At which pressure does the lattice parameter c of NaTaN2 (R-3m) reach 16.40 Å, within 0.03 Å? Calculations with SCAN in VASP answer the question. Calculations are available only at 0, 2.5, 5, 7.5 and 10 GPa.

At 0 GPa, the first calculation gives 16.82 Å. So far the value is too high. It is known that pressure usually shortens the lattice parameters, and this points to 5 GPa as the next setting. The calculation there gives 16.52 Å. By a linear estimate from the last two runs, the target lies at about 7.0 GPa. The closest setting that can be used is 7.5 GPa, and it gives 16.41 Å. Since the value is now within the tolerance, no further runs are needed. The search took three runs in all.